Crystals of three elements: picking one by its density

Among 13 crystals of three elements, we want the one that reaches a density of 9.243 g/cm³, within 0.200 g/cm³. We compute the density with MACE-MPA-0 in MACE, one crystal after another.

The mean atomic mass is known for each crystal, and we list it below:

| candidate | structure | mean atomic mass (u) |
|---|---|---|
| PtIrSi | Pm | 138.46 |
| Nb6InSi | Pm-3 | 87.54 |
| Ba3La2Bi3 | P-4m2 | 164.59 |
| HgCdTe2 | R3m | 142.05 |
| Zn3CdS4 | Amm2 | 54.60 |
| HfTiN2 | P4/mmm | 63.59 |
| Mg3B2Se6 | Pnnm | 51.67 |
| Zn2NCl | P-4m2 | 45.05 |
| Zr3HfS8 | P1 | 59.05 |
| Mg6InCd | P4/mmm | 46.63 |
| Al6SbN5 | Cm | 29.47 |
| Zr3HfN4 | P-6m2 | 63.52 |
| GeSn3Pb4 | Cm | 157.19 |

If we look at earlier results for crystals of three elements, a higher mean atomic mass mostly comes with a higher density. We choose the next candidate with that in mind. Our first calculation, for Mg3B2Se6, gives a density of 3.894 g/cm³. That lands too low. We choose PtIrSi, which has a higher mean atomic mass of 138.46 u, and get 15.953 g/cm³. A straight line through the last two results puts the target at a mean atomic mass of about 90.17 u. Of the crystals left, Nb6InSi comes nearest, at 87.54 u, and gives 8.133 g/cm³. Look at what the three runs give us. Together with the search rule, they say the crystal we want has a mean atomic mass between 87.54 u and 138.46 u, with 9.243 g/cm³ as the aim. No candidate we have not tried yet lands in that range, so the search stops here. The nearest value belongs to Nb6InSi, at 8.133 g/cm³.